Locating a target volume per atom for BaCO3 (R3m) by scanning the strain along [0001] under uniaxial stress

This work finds, by r2SCAN calculations with VASP 6.6.1, the strain along [0001] under uniaxial stress for which the volume per atom of BaCO3 (R3m) equals 15.16 Å³ to within 0.02 Å³. We considered exclusively the values 0, +1.5, +3 and +4.5 %.

Starting from 0 %, the result is 14.92 Å³. At this stage the result is too low. It is known that stretching a crystal usually gives it more volume. The search therefore moves to +3 %, which yields 15.17 Å³. This lies within the tolerance of the target, so the search ends after two runs. Exactly 15.16 Å³ corresponds, by interpolation, to roughly +2.88 %.